## Finding a given ionisation energy among films with (001) faces

We look for an ionisation energy of 4.478 eV, within 0.100 eV, among 12 films with (001) faces. Each candidate gets its own PBEsol calculation in VASP. These calculations start from structures already relaxed with PBE. We start from earlier calculations of the band gap. The table gives it for every candidate.

| candidate | crystal structure | film | band gap (eV) |
|---|---|---|---|
| TaNO(001) | P2_1/c | 7.7 Å | 1.9 |
| YNbO4(001) | P2/c | 10.6 Å | 3.5 |
| Ge(001) | P4_32_12 | 5.4 Å, H-capped | 1.7 |
| ScTaO4(001) | P2/c | 10.3 Å | 3.3 |
| Si3Ge(001) | P2/m | 6.8 Å, H-capped | 1.0 |
| PdTe2(001) | Pa-3 | 6.8 Å | 0.2 |
| Na3AsS4(001) | P-42_1c | 7.2 Å | 2.1 |
| Mg2ZnO3(001) | Immm | 13.6 Å | 1.4 |
| Ti3Se2O4(001) | – | 7 Å, Se at the surface | 0.6 |
| SiGe4(001) | C2/m | 16.5 Å, H-capped | 0.8 |
| ZrO2(001) | P2_1/c | 5.3 Å | 3.9 |
| NaBiO2(001) | C2/c | 9.6 Å | 1.9 |

Among films with (001) faces, those with a larger band gap mostly have a higher ionisation energy. We use this trend to choose the next candidate.

1. The search begins with Ge(001). The result is 5.185 eV.
2. Since the result is too high, the next choice is Si3Ge(001), with a smaller band gap of 1.0 eV. The calculation gives 4.606 eV.
3. The last two results, joined by a straight line, suggest a band gap of about 0.8 eV. Next is SiGe4(001), whose band gap of 0.8 eV comes nearest. It gives 4.556 eV.

The result matches the target within the tolerance. The search ends with this crystal after three runs.